For HfN (NiAs type), we look for the biaxial strain in the (0001) plane that gives a volume per atom of 11.723 Å³ (within 0.020 Å³). Calculations with PBE in SIESTA will tell us. The available settings are -1, -0.5, 0, +0.5 and +1 %. No values in between can be computed here.

We start at −1 %. The result is 11.636 Å³. Physics tells us that stretching a crystal usually gives it more volume. The value is too low, so we step to 0 %. The result is 11.820 Å³. From a straight line through the last two results, we expect the target near −0.53 %. The nearest setting on offer is −0.5 %. There we get 11.726 Å³. That is within the tolerance, so the search ends.